Searching crystals of space group P-31m for a given band gap

The task is to find, among 10 crystals of space group P-31m, one with a band gap of 1.40 eV, within 0.10 eV. Candidates are calculated one by one with r2SCAN in GPAW. Before these calculations, the structures were relaxed with PBEsol. The table gives the mean atomic mass, known for all candidates.

```
candidate  mean atomic mass (u)
SrAs2O6                   37.05
PbAs2O6                   50.34
CdAs2O6                   39.81
Tl2MoO6                   66.74
CdSn2Cl6                  62.50
Al2MoO6                   27.32
HgAs2O6                   49.60
In2MoO6                   46.84
La2MoO6                   52.20
Li2HfF6                   34.04
```

The choice rests on earlier results for crystals of space group P-31m. In these, the band gap mostly falls as the mean atomic mass rises.

For Li2HfF6, the first candidate, the calculation gives 8.39 eV.

Too high. Next comes a crystal with a higher mean atomic mass, Tl2MoO6 (66.74 u). Result: 1.35 eV.

Tl2MoO6 gives 1.35 eV. This meets the target of 1.40 eV. The search took two runs.